A crystal with the target maximum zone-centre phonon frequency without LO shift among crystals of space group P4/mmm

Which of these 9 crystals of space group P4/mmm has a maximum zone-centre phonon frequency without LO shift of 111.91 cm⁻¹, within 20.00 cm⁻¹? I answered this with MACE-MPA-0 calculations in MACE, one candidate after another. Each candidate is listed with its mean atomic mass, known beforehand.

| candidate | mean atomic mass (u) |
|---|---|
| SrTa2SnO6 | 66 |
| Ba2ZrSnSe6 | 96 |
| LaLu2YO6 | 67 |
| Sc2CoPb | 89 |
| Li5TiAs2N | 27 |
| ZnPd | 86 |
| La2GaCu | 103 |
| NiPdSn4 | 107 |
| Ba2NbGaO6 | 53 |

For crystals of space group P4/mmm, earlier results suggest that the maximum zone-centre phonon frequency without LO shift is mostly lower when the mean atomic mass is higher. I pick the next candidate with this in mind. My first calculation is for LaLu2YO6. The result is 786.97 cm⁻¹. That is too high, so I take a crystal with a higher mean atomic mass: La2GaCu, with 103 u. It gives 119.02 cm⁻¹. The result is close enough to 111.91 cm⁻¹, which makes this the crystal I was after.